The task was to set the biaxial strain in the (111) plane so that BaZrO3 (cubic perovskite) had a strain normal to the plane of 1.763 %, within 0.200 %. Calculations with MACE-MPA-0 in MACE answered it. Runs were possible only at -2, -1, +1 and +2 %.

At +1 %, the first run gave −0.762 %.

So far the result was too low. It is known that a crystal that is stretched in a plane usually gets thinner across it. That pointed to −2 % as the next setting. The run gave 1.669 %.

That fell within the tolerance. No further run was needed.